We look for the biaxial strain in the (0001) plane that gives AlGa2InSb4 (R3m) a band gap of 0.366 eV, within 0.009 eV, using r2SCAN calculations in VASP. The available runs cover -3, -1.5, 0 and +1.5 % and nothing in between.

A first run at 0 % returns 0.265 eV. To see which way the value moves after a first result that is too low, we add a run at +1.5 % and obtain 0.185 eV. A straight line through the last two runs reaches the target at about -1.9 %. The nearest available setting is -1.5 %, which gives 0.336 eV. The last step was in the right direction but too small. Pushing on to -3 % gives 0.362 eV. This lies close enough to the target to end the search.